The aim is a maximum zone-centre vibration frequency of 627.4 cm⁻¹ for ZnSe (zinc blende), within 20.0 cm⁻¹. The share of Zn replaced by Be required is searched for with LDA in VASP. No settings other than 0, 25, 50, 75 and 100 % were considered in the runs.

The first calculation, at 25 %, results in 473.0 cm⁻¹. The value is too low. Since one run does not show which way to go, a second run is made at 0 %, giving 224.7 cm⁻¹. Linear estimation from the last two results gives about 41 %. At 50 %, the nearest setting available, 525.9 cm⁻¹ is obtained.

From the last two runs, a straight line suggests about 67 %. The closest setting available is 75 %, which yields 565.3 cm⁻¹. Since the last step fell short, the setting is moved further in the same direction, to 100 %. This yields 620.2 cm⁻¹. The target of 627.4 cm⁻¹ is met within the tolerance, and the search is stopped.